### Finding the biaxial strain in the (0001) plane that gives Co2Ni2RuSi10 (R3m) the wanted volume per atom

At which biaxial strain in the (0001) plane does the volume per atom of Co2Ni2RuSi10 (R3m) reach 13.643 Å³, within 0.030 Å³? To answer this, we ran PBEsol calculations in VASP. The available runs cover 0, +1.2, +2.4 and +3.6 %, and nothing in between or beyond.

The first run, at 0 %, gives 13.099 Å³.
So far the result is too low. We know that stretching a crystal usually gives it more volume, so the search moves to +1.2 %. That run gives 13.262 Å³.
Drawing a straight line through the last two results puts the target near +4.0 %. The nearest setting we can use is +3.6 %, with a result of 13.653 Å³.
That counts as a match for the target, and the search ends here after three runs.

Here are all the runs described above, in the order they were made.

\begin{tabular}{lr}
\hline
strain (\%) & volume per atom (Å³) \\
\hline
0 & 13.099 \\
1.2 & 13.262 \\
3.6 & 13.653 \\
\hline
\end{tabular}